**Dependence of the transverse strain of AuSn (NiAs type) on strain along [0001] under uniaxial stress**

Target: a transverse strain of -0.26 % ± 0.03 % for AuSn (NiAs type). Parameter varied: strain along [0001] under uniaxial stress. Method: HSE06, the unnamed code. Calculations can be carried out at the following settings only: -1, -0.5, +0.5 and +1 %.

The first run is made at +0.5 % and gives -0.13 %.

The current result is too high. It is known that a crystal that is stretched in one direction usually shrinks across it, so the search moves to +1 %, where the value is -0.26 %. That lies within the tolerance, and no further runs are needed.